The task is to find the biaxial strain in the (0001) plane at which Ga2BAs3 (P3m1) has a mean nearest-neighbour distance of 2.3108 Å, within 0.0010 Å, using PBE in GPAW 26.7.0. The choice is limited to -1, 0, +1 and +2 %, since runs are possible only there.

Starting at 0 %, the value is 2.2908 Å.

+2 % comes next and gives 2.3108 Å. It was chosen because the value so far is too low and stretching a crystal usually moves its atoms apart. That lies close enough to the target of 2.3108 Å, and the search stops here.